Matching a set maximum zone-centre phonon frequency without LO shift across crystals of three elements

This entry searches 13 crystals of three elements for a maximum zone-centre phonon frequency without LO shift of 233 cm⁻¹. A deviation of 20 cm⁻¹ is accepted. Each candidate is calculated in turn with SevenNet-l3i5 in SevenNet 0.13.0.

The following table shows the volume per atom for each candidate. The values come from earlier calculations.

| candidate | structure | volume per atom (Å³) |
|---|---|---|
| FeCoNi | I4mm | 10.91 |
| Rb2Pb3Bi | R-3m | 38.19 |
| Na4LiF5 | R-3m | 12.04 |
| AgGeF6 | P-1 | 14.27 |
| VNi3N | Pm-3m | 10.36 |
| Zr2In3Au3 | Amm2 | 20.53 |
| NiPt4Ge5 | P3m1 | 17.44 |
| Fe2Ni5Pt | P4/mmm | 11.76 |
| Zr3HfO8 | P-43m | 11.48 |
| Hf3TiO8 | I-42m | 11.05 |
| Co5NiRu | Cm | 11.14 |
| Ta6AgAu | Pm-3 | 18.15 |
| Co2NiAg | I4/mmm | 12.67 |

The choice of candidate follows a rule for crystals of three elements. In earlier results, a larger volume per atom mostly came with a lower maximum zone-centre phonon frequency without LO shift.

First, Co5NiRu is calculated. It gives 298 cm⁻¹. The value is too high. The search moves to a larger volume per atom. For Co2NiAg, with 12.67 Å³, the result is 265 cm⁻¹. The target is lower. Hence AgGeF6 is tried, whose volume per atom is larger at 14.27 Å³. Its value is 581 cm⁻¹. The result for AgGeF6 moved away from the target. This runs against the rule of thumb. So the volume per atom is not all that counts. The search goes on. Because the last result exceeds the target, Zr2In3Au3 is taken next for its larger volume per atom of 20.53 Å³. Its result is 172 cm⁻¹. If the last two results are joined by a straight line, the target corresponds to a volume per atom of roughly 19.60 Å³. Among those not yet calculated, Ta6AgAu (18.15 Å³) is nearest, and the result is 192 cm⁻¹. The target is higher. Hence NiPt4Ge5 is tried, whose volume per atom is smaller at 17.44 Å³. Its value is 231 cm⁻¹. This is the crystal sought. The search stops after six runs.